The workflow varies the strain along [001] under uniaxial stress for Ge (diamond). It stops when the calculated uniaxial stress is within 0.20 GPa of 0.92 GPa. All runs use PBE in GPAW. Runs are possible only at the following settings: -2, -1, +1 and +2 %.

The search starts at -2 %. The result is -1.66 GPa.

The current value is too low. It is known that more stretching needs more tensile stress. The search therefore moves to -1 %, which gives -0.81 GPa.

A linear estimate from the last two runs puts the target near +1.0 %. The closest setting that can be used is +1 %. It gives 0.83 GPa.

The result is close enough to the target. The search finishes after three runs.